The question was at which biaxial strain in the (001) plane the volume per atom of SrRuO3 (I4/mcm) reaches 12.750 Å³, within 0.020 Å³. We answered it with PBE calculations in VASP. Only the settings -1, 0, +1 and +2 % were available for the runs.

A first run was made at +1 % and gave 12.584 Å³.

Because stretching a crystal usually gives it more volume and the last result was too low, the next setting followed directly: +2 %. Its run gave 12.739 Å³. It lay within the tolerance, and the search stopped there.